Search over thickness of a film with (10-10) faces for InAs (wurtzite). Target electron affinity: 4.196 eV ± 0.040 eV. Method r2SCAN, program unnamed. We can compute at 3.7, 7.4, 11.2 and 14.9 Å, and at no setting in between.

Starting at 14.9 Å: 4.357 eV. Too high on the first run, which already used an extreme setting. The search can only continue on the opposite side. 11.2 Å gives 4.211 eV. This is within tolerance of the target, so the search ends.